This search goes through 11 crystals that contain magnesium until one reaches an effective electron mass of 0.41 mₑ within 0.01 mₑ. Calculations use PBEsol in SIESTA 5.4.2, one candidate at a time. Previous calculations provide the band gap of every candidate, as listed below.

\begin{tabular}{lr}
\hline
candidate & band gap (eV) \\
\hline
MgZnF4 (Cmmm) & 5.037 \\
MgAl4CdO8 (F-43m) & 3.526 \\
Mg2ZnO3 (C2/m) & 3.011 \\
MgZn3O4 (Pmm2) & 1.313 \\
CaMgAl4O8 (F-43m) & 4.427 \\
Mg4SnTeSe4 (R3m) & 0.513 \\
Mg2Zn2CdO5 (R3m) & 0.654 \\
MgWH2O5 (P-1) & 4.530 \\
MgZn4HgS6 (R3m) & 1.091 \\
Mg3Zn2CdSe6 (P3m1) & 1.318 \\
Mg5HgTe2Se3S (Cm) & 1.500 \\
\hline
\end{tabular}

In earlier results for crystals that contain magnesium, the effective electron mass is mostly larger where the band gap is larger. The search relies on this within these crystals.

We start with Mg5HgTe2Se3S. Its effective electron mass comes out as 0.16 mₑ. Below the target, so the search turns to a larger band gap. Mg2ZnO3, at 3.011 eV, yields 0.29 mₑ. A straight line through the two latest results suggests a band gap of about 4.406 eV. The next run is for CaMgAl4O8, at 4.427 eV, and gives 0.37 mₑ. The value falls short. MgWH2O5, with a larger band gap of 4.530 eV, is tried next and gives 2.95 mₑ. Status: no hit. The results collected so far and the search rule narrow the band gap of the wanted crystal to between 4.427 eV and 4.530 eV. None of the candidates not yet run lies inside this window. The closest value was 0.37 mₑ, for CaMgAl4O8.